Search over biaxial strain in the (001) plane for a target minimum direct gap in NaF (rock salt)

Which biaxial strain in the (001) plane gives NaF (rock salt) a minimum direct gap of 6.32 eV, within 0.01 eV? Runs with PBEsol in Elk are used to find it. Runs are available only at -1.6, -0.8, 0, +0.8 and +1.6 %.

The search starts at +0.8 %. The result is 6.12 eV. This lies below the target. A single run cannot show the trend, so the next run is at +1.6 %. The result is 6.06 eV. The last two runs, joined by a straight line, point to about -1.87 %. The next run is at -1.6 %, the nearest setting. It gives 6.32 eV. No further runs are needed. The tolerance is met.